## Pressure and the maximum zone-centre phonon frequency without LO shift of RbCl (rock salt)

Calculations with PBE in CP2K are used to find the pressure at which RbCl (rock salt) attains a maximum zone-centre phonon frequency without LO shift of 107.17 cm⁻¹, to within 2.00 cm⁻¹. Calculations are available only at the settings 0, 0.5, 1 and 1.5 GPa.

A first calculation at 1 GPa yields 121.10 cm⁻¹. The value is above the target, but one result cannot show how the setting should change. A second run at 1.5 GPa gives 127.81 cm⁻¹.

A straight line through the last two runs reaches the target at about -0.04 GPa. The nearest available setting is 0 GPa, which gives 103.60 cm⁻¹. The target lies between the results at 0 GPa and 1 GPa, so the next run is made at 0.5 GPa, between them. It gives 112.83 cm⁻¹. The search ends without a setting that satisfies the tolerance. The results for 0 GPa and 0.5 GPa, adjacent among the available settings, bracket the target of 107.17 cm⁻¹ without falling within the tolerance of it. The closest result is 103.60 cm⁻¹, obtained with 0 GPa. A straight line between the two results meets the target near 0.19 GPa.

In the order in which they were performed, the runs are as follows.

| pressure (GPa) | max. phonon at Γ, no LO shift (cm⁻¹) |
|---|---|
| 1 | 121.10 |
| 1.5 | 127.81 |
| 0 | 103.60 |
| 0.5 | 112.83 |